Biaxial strain in its plane required for a target ionisation energy in Bi3SbTe6 (single layer)

Target: an ionisation energy of 5.278 eV for Bi3SbTe6 (single layer), to within 0.006 eV. Variable: biaxial strain in its plane. Calculations: PBEsol, VASP. Calculations are available only at 0, +0.5, +1 and +2 %.

The first run, at 0 %, gives 5.240 eV.

The value from the first run, taken at the outermost setting, was too low. This left one side of the range open, and +1 % was tried next, with the result 5.298 eV.

A straight line through the last two results puts the target near +0.66 %. At +0.5 %, the nearest setting available, the value is 5.275 eV.

The deviation from the target 5.278 eV is within the tolerance, so the search stops here.